This work finds, by PBE calculations with the unnamed plane-wave code, the thickness of a film with (110) faces for which the surface energy of CaO (rock salt) equals 1.41 J/m² to within 0.02 J/m². We considered exclusively the values 3.4, 6.8, 10.2 and 13.7 Å.

We start at 13.7 Å and obtain 1.47 J/m².

Here the first setting, taken from one end of the range, gave too high a result. Consequently, the search moves to 6.8 Å, which gives 1.40 J/m². This lies within the tolerance of the target, so the search ends after two runs.